One candidate at a time, calculations with r2SCAN in the unnamed plane-wave code determine the shear modulus until one of 14 crystals of space group I4/mmm that contain niobium gives 45 GPa within 6 GPa. For each candidate, the formation energy is already known from earlier calculations:

```
candidate  formation energy (eV/atom)
Nb2W2C3                        −0.234
TaNb2                          −0.003
Nb2W3                          −0.044
Ta3NbC4                        −0.730
Ti2NbCN2                       −1.483
NbAl3                          −0.486
Nb3CN2                         −0.991
NbAl5Ni2                       −0.562
NbMo2                          −0.116
Nb2CuRu                        −0.078
TaNb6                          −0.001
NbAl5Pt2                       −0.689
NbGe2                          −0.246
NbAl5Ir2                       −0.727
```

The search relies on a trend from earlier results for crystals of space group I4/mmm that contain niobium: where the formation energy is higher, the shear modulus is mostly lower.

1. The first result, for NbAl5Pt2, is 71 GPa.
2. The result exceeds the target. The search moves to a higher formation energy and takes NbAl5Ni2 (−0.562 eV/atom), which gives 97 GPa.
3. NbAl5Ni2 moves the result away from the target, which shows that the formation energy alone does not decide the outcome. Since the value lies above the target, the search picks Nb2W2C3, whose formation energy of −0.234 eV/atom is higher. It gives 167 GPa.
4. The result for Nb2W2C3 moves away from the target, against the rule of thumb, so the formation energy does not settle the matter alone. Since the value lies above the target, the search picks TaNb6, whose formation energy of −0.001 eV/atom is higher. It gives 31 GPa.
5. The last two results, joined by a straight line, point to a formation energy of about −0.025 eV/atom. Nb2W3 (−0.044 eV/atom) lies nearest and gives 104 GPa.
6. That is too high, so the next candidate has a higher formation energy: TaNb2, with a formation energy of −0.003 eV/atom. It gives 43 GPa.

The crystal therefore fits the target, which ends the search.